### Adjusting biaxial strain in the (001) plane to bring MnFe2Pd5Pt2 (P4mm) to a target density

Question: at which biaxial strain in the (001) plane does the density of MnFe2Pd5Pt2 (P4mm) reach 12.89 g/cm³, within 0.01 g/cm³? I answer it with SevenNet-0 calculations in SevenNet 0.13.0. Runs are possible at -2.4, -1.6, -0.8 and 0 % only, so I have to work with those points.

The first setting I try is 0 %. Result: 12.83 g/cm³. Stretching a crystal usually lowers its density. With the current value too low, that points me to -1.6 %, and the run there gives 12.96 g/cm³. A straight line through the last two runs reaches the target at about -0.74 %. The nearest available setting is -0.8 %, which gives 12.89 g/cm³. That is inside the tolerance, and I need no further runs.